Calculations with LDA in ABINIT 10.8.3 were used to find the strain along [110] under uniaxial stress at which PbTiO3 (P4mm) has a minimum direct gap of 1.56 eV, within 0.02 eV. Only the settings 0, +1.5, +3 and +4.5 % can be computed.

The first run, at 0 %, gave 1.89 eV. The search began at an extreme setting. That run gave a value above the target. All remaining candidates therefore lie on one side. The next run, at +3 %, gives 1.67 eV. A linear estimate from the last two runs places the target near +4.5 %. We used the nearest available setting, +4.5 %, and obtained 1.55 eV. This meets the tolerance. In total, the search required three runs.